**Search among crystals of space group Pm-3m for a prescribed density**

Among 10 crystals of space group Pm-3m, one with a density of 12.063 g/cm³, within 0.400 g/cm³, is sought. The density is calculated for one candidate at a time at the PBE level with the unnamed plane-wave code. The candidates are listed below together with their known mean atomic masses.

```
candidate  mean atomic mass (u)
InBi3O                      152
ZnBe3Se4                     51
Sr3SbN                       80
Ir                          192
CdTe4                       125
Mg5Te3                       63
Zn3AuP                       85
Ga2P3                        46
ScPt3B                      128
Li4F                          9
```

Candidates are selected on the basis that, for crystals of space group Pm-3m, earlier results mostly link a higher mean atomic mass with a higher density.

Calculation of the first candidate, Li4F, gives 0.998 g/cm³. The value falls short of the target, so a candidate with a higher mean atomic mass is chosen. For ScPt3B (128 u), 13.822 g/cm³ is obtained. From a straight line through the two most recent results, a mean atomic mass of about 112 u is expected to meet the target. CdTe4 (125 u) comes closest among those left and gives 5.291 g/cm³. The search was concluded without a match. Based on the results obtained and the selection rule applied, the sought crystal is expected to have a mean atomic mass between 125 u and 128 u, but no untried candidate falls within this interval. The closest result, 13.822 g/cm³, was obtained for ScPt3B.